This section determines the biaxial strain in the (001) plane at which Mn3FeNi4 (P4/mmm) has a density of 7.827 g/cm³, within 0.005 g/cm³, using PET-OMat-S in UPET. Only the following settings are available for the runs: -2, -1, 0, +1 and +2 %.

A first run at 0 % results in 7.875 g/cm³. Because stretching a crystal usually lowers its density, a value that is too high calls for a move toward +1 %. The run there gives 7.840 g/cm³. At +2 %, beyond the last setting in the same direction, the result is 7.817 g/cm³. Here no available setting meets the tolerance. The target of 7.827 g/cm³ falls between the results for the adjacent settings +1 % and +2 %. The closest result is 7.817 g/cm³, from +2 %. On a straight line between the two, the target would lie at about +1.6 %.

All runs described above are listed below in the order in which they were made.

```
strain (%)  density (g/cm³)
0                     7.875
1                     7.840
2                     7.817
```